Exercise: which of 11 point defects in crystals that contain arsenic has a change in volume per atom of -0.6 %, within 0.1 %? The change in volume per atom is calculated one candidate at a time with r2SCAN in the unnamed code.

The table lists the distance to the site's neighbours of every candidate, taken from earlier calculations.

```
candidate,crystal structure,defect,mean distance to neighbours (Å)
Ga2In5As7,R3m,"Sn-doped, cell of 42 atoms",2.710
GaAs,zinc blende,"Ta-doped, cell of 32 atoms",2.521
Cu3AsS4,I-42m,"Si-doped, cell of 32 atoms",2.155
Ga6Sb3As2P,Cm,"Si-doped, cell of 24 atoms",2.404
GaAlAs2,P3m1,"Sn-doped, cell of 48 atoms",2.628
Cd3As2,P4_2/nmc,"Te-doped, cell of 40 atoms",3.050
AlAs,zinc blende,"Cu-doped, cell of 32 atoms",2.391
GaIn2AsP2,Cm,"Hg-doped, cell of 36 atoms",2.565
Al3AsN2,I-4m2,"20% Se, −0.75% biaxial strain in the (001) plane",2.392
Ga2AsP,Cm,"Sn-doped, +2% biaxial strain in the (010) plane, cell of 32 atoms",2.607
Ga2In2AsN3,R3m,"Mg-doped, cell of 32 atoms",2.110
```

In earlier results for point defects in crystals that contain arsenic, crystals with a larger distance to the site's neighbours mostly have a larger change in volume per atom. This rule, which applies to point defects in crystals that contain arsenic, directs the search.

We begin with Sn-doped Ga2AsP and obtain 1.2 %. The value exceeds the target, so the choice moves to a smaller distance to the site's neighbours. Cu-doped AlAs (2.391 Å) gives -0.6 %. Since this agrees with the target -0.6 %, the crystal sought has been found.